Let's find the biaxial strain in the (10-10) plane at which the volume per atom of ScAl2InN4 (P3m1) hits 12.97 Å³, within 0.02 Å³. We use the unnamed code with r2SCAN for each run. The settings we can run are -1, 0, +1 and +2 %, and those are the only ones available to us.

Starting at -1 %, we get 12.51 Å³. Here the physics tells us where to go: stretching a crystal usually gives it more volume. Our value is too low, so we step to 0 % and get 12.66 Å³. If we draw a straight line through the last two points, it hits the target near +2.1 %. So we run at +2 %, the closest available setting, and get 12.96 Å³. We can stop here. The run at +2 % gives 12.96 Å³, close enough to 12.97 Å³, and the search took three runs.

Every run mentioned so far appears in the table below, earliest first.

| strain (%) | volume per atom (Å³) |
|---|---|
| -1 | 12.51 |
| 0 | 12.66 |
| 2 | 12.96 |